Selecting from crystals that contain mercury by effective electron mass

This search covers 12 crystals that contain mercury and targets an effective electron mass of 0.67 mₑ within 0.07 mₑ. The effective electron mass is calculated for each candidate in turn, with r2SCAN+D3(BJ) in the unnamed code. The table below lists the minimum direct gap for every candidate, taken from earlier calculations.

```
candidate,minimum direct gap (eV)
HgH4C3I2N (P-1),2.6
AgHgAsS3 (Cc),1.5
HgI2 (P4_2/nmc),1.5
Zn4Hg4SeS7 (P3m1),0.5
Cu6Hg3As4S12 (R3),0.6
AgHgAsO3 (Cc),2.0
HgH3CSO3 (C2/c),3.5
HgH4C3NCl2 (P-1),3.1
HgH4C3Br2N (P-1),2.9
MgHg4S5 (I-4m2),0.4
AgHgAsTe3 (Cc),1.1
MgHgTe2 (I-42d),1.3
```

We are guided by a trend from earlier results for crystals that contain mercury: a larger minimum direct gap mostly comes with a larger effective electron mass.

Starting with Zn4Hg4SeS7, we obtain an effective electron mass of 0.10 mₑ. Since the value falls short, we try MgHgTe2, whose minimum direct gap is larger at 1.3 eV. It gives 0.13 mₑ. The value is too low, and AgHgAsO3, having a larger minimum direct gap of 2.0 eV, is therefore examined. It gives 2.09 mₑ. To bring the value down, the search moves to a smaller minimum direct gap and takes AgHgAsS3 (1.5 eV), which gives 0.63 mₑ. With this result the crystal meets the target of 0.67 mₑ, and we stop after four runs.